Target: a minimum direct gap of 2.14 eV for YNbO4 (P-4m2), within 0.01 eV. The pressure is varied in PBE runs with Quantum ESPRESSO. Runs are possible only at 0, 4, 8, 12 and 16 GPa.

Starting at 0 GPa gives 2.09 eV. The opening run took the outermost setting and fell short of the target. This leaves a single direction open. Moving to 8 GPa gives 2.14 eV. This meets the target of 2.14 eV within tolerance, and no further runs are needed.